**Finding the share of Mg replaced by Cd that gives MgO (rock salt) a chosen bulk modulus**

The question here is at which share of Mg replaced by Cd the bulk modulus of MgO (rock salt) reaches 124 GPa, within 1 GPa. We answer it with calculations using PBE+D3 in CP2K. Keep in mind that runs exist for 0, 25, 50, 75 and 100 % only.

A first calculation at 75 % yields 129 GPa. That is too high, and one run alone does not show which way to go, so a second run is made at 25 %. It gives 137 GPa. Wrong direction. The next run is on the other side, at 100 %, and gives 124 GPa. With this result the target of 124 GPa is met, and the search ends.